The question is which of 14 crystals of 5 elements has a volume per atom of 24.662 Å³, within 0.300 Å³. The volume per atom is calculated for one candidate at a time with Stillinger-Weber in LAMMPS. The candidates and their known mean atomic masses are listed below.

| candidate | mean atomic mass (u) |
|---|---|
| Zn2Cd2TeSe2S (Pmm2) | 84.1 |
| Zn3CdTe2SeS (Pmm2) | 84.3 |
| ZnHg3TeSe2S (Pm) | 123.1 |
| Zn6Cd2Te2SeS5 (Cmm2) | 69.5 |
| Zn2Cd2Te2SeS (Pm) | 90.2 |
| Zn2Hg6Te6SeS (R3m) | 138.2 |
| Cd4Hg4Te3Se4S (R3m) | 123.9 |
| Zn4Cd8Te4SeS7 (P1) | 82.3 |
| Zn6Cd6TeSe2S9 (P31m) | 68.4 |
| Zn2Cd2TeSe2S (P3m1) | 84.1 |
| Cd2Hg2TeSeS2 (Amm2) | 112.1 |
| Cd10Hg2Te10SeS (P1) | 121.3 |
| ZnCd2Hg3Te3Se3 (Cm) | 126.0 |
| Zn2CdHgSe2S2 (P3m1) | 83.2 |

The choice of candidate follows a rule for crystals of 5 elements. In earlier results, a higher mean atomic mass mostly came with a larger volume per atom.

1. First, Zn2Cd2Te2SeS is calculated. It gives 27.238 Å³.
2. The value is too high. The search moves to a lower mean atomic mass. For Zn6Cd6TeSe2S9, with 68.4 u, the result is 23.408 Å³.
3. The last two results, joined by a straight line, suggest a mean atomic mass of about 75.5 u. Among those left, Zn6Cd2Te2SeS5 (69.5 u) is closest, and it gives 23.648 Å³.
4. A result that is too low calls for a higher mean atomic mass. The candidate Zn4Cd8Te4SeS7 has 82.3 u. It yields 26.077 Å³.

No match was found. For the wanted crystal, the mean atomic mass should lie between 69.5 u and 82.3 u. This follows from the results so far and from the rule that guided the search. No candidate left untried falls between these values. The result nearest to this range was that of Zn6Cd2Te2SeS5, at 23.648 Å³.